Finding a crystal with a set volume per atom among crystals that contain strontium

The task was to find, among 15 crystals that contain strontium, one whose volume per atom was 29.5 Å³ within 1.0 Å³. Candidates were calculated one at a time with r2SCAN in VASP 6.6.1.

For guidance, the mean atomic mass was already available for every candidate, as listed.

```
candidate    structure  mean atomic mass (u)
Sr2CdWO6          Imm2                    57
SrAg2Se2         P-3m1                    92
BaSrHfSnO6        R-3m                    62
Sr3LaBi2          Immm                   137
Sr3Sc3In2C2      P-4m2                    65
BaSr4             R-3m                    98
SrAg2S2          P-3m1                    73
SrCaZr2O6       P4/mmm                    41
SrMnInO4          I4mm                    46
KSrNbBiO6        F-43m                    52
K2SrNiN6O12       Fm-3                    23
BaSrRu2O6         Imm2                    52
SrMg2Bi2         P-3m1                   111
Sr2IrO4         I4/mmm                    62
Sr2HfSe4        I4/mmm                    96
```

For crystals that contain strontium, a higher mean atomic mass had mostly come with a larger volume per atom in earlier results, so the search followed that trend.

The first candidate was Sr2CdWO6, with a volume per atom of 14.1 Å³. Too low: the next choice was SrAg2Se2, whose mean atomic mass was higher at 92 u. The result was 24.9 Å³. The linear estimate pointed to a mean atomic mass of about 107 u. Among the remaining candidates, SrMg2Bi2 was nearest with 111 u, and it gave 32.2 Å³. From a straight line through the two latest results, the target lay near a mean atomic mass of 104 u. We took BaSr4, at 98 u, and obtained 58.4 Å³. Against the rule, the result for BaSr4 was further from the target. Factors other than the mean atomic mass played a part, and the search went on. Since the result was too high, we chose Sr2HfSe4, with a lower mean atomic mass of 96 u. It gave 29.4 Å³. This was the crystal the search had been looking for, found after five runs.